**Search over pressure for a target mean nearest-neighbour distance in AgSbSe2 (P3m1)**

We want to know the pressure at which AgSbSe2 (P3m1) has a mean nearest-neighbour distance of 2.5795 Å, to within 0.0020 Å. The runs below were done with r2SCAN in VASP. Results can be looked up for the settings 0, 2, 4 and 6 GPa, but not for any intermediate setting.

The search begins with a run at 0 GPa. The result is 2.6176 Å. The value so far is too high. Since pressure usually brings the atoms closer together, the next run moves to 2 GPa, which gives 2.6013 Å. A linear estimate from the last two runs puts the target near 4.7 GPa. We use the closest available setting, 4 GPa, and get 2.5891 Å. A straight line through the two latest points meets the target at roughly 5.6 GPa, so the next run is at the nearest available setting, 6 GPa. It yields 2.5793 Å. Since this is within the tolerance, the search is complete.

Here are all the runs from this section, in the order they were made.

| pressure (GPa) | mean nearest-neighbour distance (Å) |
|---|---|
| 0 | 2.6176 |
| 2 | 2.6013 |
| 4 | 2.5891 |
| 6 | 2.5793 |